Which of 14 crystals of space group I4/mcm has a volume per atom of 31.37 Å³, within 0.70 Å³? The volume per atom is calculated with MACE-MPA-0 in MACE 0.3.16, one candidate at a time. For each candidate, the mean atomic mass is known in advance. It is listed here.

```
candidate,mean atomic mass (u)
LuBiO3,86.39
CdPbS2,95.93
LaScO3,46.37
SrSbNO2,51.08
SrCu2B2O6,30.21
Zr2Si,70.18
MnSi2,37.04
InSe,96.90
BaCu2B2O6,34.73
CdPbSe2,119.39
Co2Cu,60.47
CdPbTe2,143.70
Hf2Si,128.35
NaScTe2,80.79
```

We can be guided by a trend seen before in crystals of space group I4/mcm: those with a higher mean atomic mass mostly have a larger volume per atom.

We start with InSe. The calculation gives 29.30 Å³. Since the value is too low, we look for a higher mean atomic mass. CdPbSe2, at 119.39 u, gives 26.21 Å³. Here the guide fails, since CdPbSe2 moved away from the target. The mean atomic mass is only part of the story, so we keep searching. We are below the target, so we move to CdPbTe2, with a higher mean atomic mass of 143.70 u. Its result is 31.14 Å³. This crystal meets the requirement, and we stop here after three runs.